At which share of P replaced by Sb does the maximum atomic spin moment of MnFeP (P-62m) reach 3.296 μB, within 0.040 μB? Calculations with revTPSS in VASP answer this. The geometry of each crystal was taken from a previous relaxation with r2SCAN. The available settings are 0, 33.3, 66.7 and 100 %, and no other values can be run.

Starting at 100 %, we obtain 3.413 μB. Next comes 66.7 %, which gives 3.194 μB. It is chosen because the first run, made at the extreme setting, gave a value that was too high, so only settings on the opposite side are left to try. Between the neighbouring settings 66.7 % and 100 % the result passes the target of 3.296 μB, but neither of them lands within the tolerance. Of the two, 66.7 % comes closest, giving 3.194 μB. Drawing a straight line between the two results, the target would be reached at about 82 %.